Using MACE 0.3.16 and MACE-MPA-0, a series of runs was performed on Pd2Ru3Si3Ge2 (Cmmm) to locate the pressure at which its mean nearest-neighbour distance equals 2.569 Å within 0.001 Å. Runs can be carried out at 0, 1.5, 3 and 4.5 GPa and at no other settings.

The first run, at 0 GPa, gives 2.575 Å. The result up to this point is too high. Given that pressure usually brings the atoms closer together, the setting 3 GPa is taken next, and it gives 2.563 Å. From a linear estimate based on the last two runs, about 1.5 GPa is expected to give the target. The calculation is therefore run at 1.5 GPa and returns 2.569 Å. As this lies within the tolerance around the target value, 2.569 Å, the search stops here after three runs.